Crystals of space group Pmmm: screening by Young's modulus

Search among 12 crystals of space group Pmmm for a Young's modulus of 229.2 GPa, tolerance 20.0 GPa. Each candidate run separately with PET-OMAD-S in UPET 0.3.1.

The table lists the mean nearest-neighbour distance for each candidate. These values come from earlier calculations.

```
candidate,mean nearest-neighbour distance (Å)
CsPbI2Cl,3.211
ZrVSi2,2.642
Ge8Te7S,2.867
Pb4Se3S,3.007
V4Si3Ge,2.467
HfPdWSi,2.713
HfTiB4,1.977
TiTaCu2,2.670
YTaB4,2.026
HfWSiC,2.391
TiTaNb2,2.813
TiNbAl12W2,2.674
```

For crystals of space group Pmmm, a larger mean nearest-neighbour distance mostly goes with a lower Young's modulus. That is from earlier results. We use it to pick the next candidate. First candidate: TiTaNb2. Young's modulus: 57.1 GPa. Under target, so smaller mean nearest-neighbour distance next. Candidate HfWSiC, mean nearest-neighbour distance 2.391 Å. Result: 224.7 GPa. Result for HfWSiC is 224.7 GPa, close enough to 229.2 GPa. Search ends after two runs.